## Search among crystals that contain sulfur for a crystal with the wanted mean nearest-neighbour distance

This search looks for a crystal with a mean nearest-neighbour distance of 2.8944 Å, within 0.0300 Å, among 14 crystals that contain sulfur. Each candidate in turn gets a SevenNet-0 calculation in SevenNet 0.13.0. Below, each candidate appears with its known mean atomic mass.

```
candidate           mean atomic mass (u)
In5AgS8 (F-43m)                       67
Si2GeSn3S12 (P1)                      48
MnCdS2 (I-42d)                        58
Sn4PbTe4S (R3m)                      122
MgIn2S4 (spinel)                      55
GeS (rock salt)                       52
Pd4SeS7 (R3)                          61
GeSn3TeS7 (R3m)                       65
Ge4TeSeS2 (Pmmm)                      70
Cd3Pb3Te3Se2S (Cm)                   128
Li2Ga2SeS3 (C2)                       41
BeSO4 (I-4)                           18
CdPbS2 (P4/mmm)                       96
Mg3CdS4 (Amm2)                        39
```

Earlier results for crystals that contain sulfur show that those with a higher mean atomic mass mostly have a larger mean nearest-neighbour distance. This guides the choice of the next candidate. For the first candidate, GeSn3TeS7, the calculation yields a mean nearest-neighbour distance of 2.5449 Å. This is too low, so the next candidate has a higher mean atomic mass: CdPbS2, at 96 u. It gives 2.8872 Å. With this result, the crystal matches the target, and the search finishes.